# Finding the biaxial strain in the (0001) plane that gives Cr2AlC (P6_3/mmc) the wanted mean nearest-neighbour distance

To find the biaxial strain in the (0001) plane that brings the mean nearest-neighbour distance of Cr2AlC (P6_3/mmc) to 2.132 Å, within a tolerance of 0.001 Å, a sequence of PBEsol calculations was run with Quantum ESPRESSO. Calculations are available only at -1.2, 0, +1.2 and +2.4 %, so the answer has to be drawn from these settings.

A calculation at 0 % provides the starting value of 2.116 Å. The result so far was too low, and since stretching a crystal usually moves its atoms apart, the next run used +2.4 %, which gave 2.132 Å. This value is within the tolerance of the target, so no further runs were needed, and the search was complete after two runs.